# Searching crystals that contain lead for a wanted elastic constant C44

Goal: find a crystal among 10 crystals that contain lead with an elastic constant C44 of 13 GPa ± 3 GPa. Each candidate gets its own MACE-MPA-0 run in MACE.

Here is the mean nearest-neighbour distance for each candidate, taken from earlier calculations.

| candidate | structure | mean nearest-neighbour distance (Å) |
|---|---|---|
| SrMnPb2 | I4/mmm | 3.110 |
| Pt6PbSb | P4/mmm | 2.877 |
| Ni6PbSb | P4/mmm | 2.629 |
| Ti2SnPbO6 | Fm-3m | 2.143 |
| Sc2CoPb | P4/mmm | 2.827 |
| Ge2SnPb | P-4m2 | 2.688 |
| Ba4PbO5 | I4/m | 2.731 |
| MnCo3Si3Pb | R3 | 2.355 |
| SnPb3Te3S | P4/mmm | 3.106 |
| Ba4Zr5PbO15 | P4/mmm | 2.295 |

Among crystals that contain lead, a larger mean nearest-neighbour distance has mostly gone with a lower elastic constant C44 in earlier results, so the search uses that as a guide. Sc2CoPb goes first and comes out at 24 GPa. That's too high, so next is a crystal with a larger mean nearest-neighbour distance: Pt6PbSb, at 2.877 Å. It gives 26 GPa. Against the rule of thumb, Pt6PbSb moved away from the target. Mean nearest-neighbour distance is a guide, not the whole story. Since the value is too high, the search moves to a larger mean nearest-neighbour distance. The choice is SnPb3Te3S (3.106 Å), which gives 12 GPa. That matches the target of 13 GPa, and the search is done after three runs.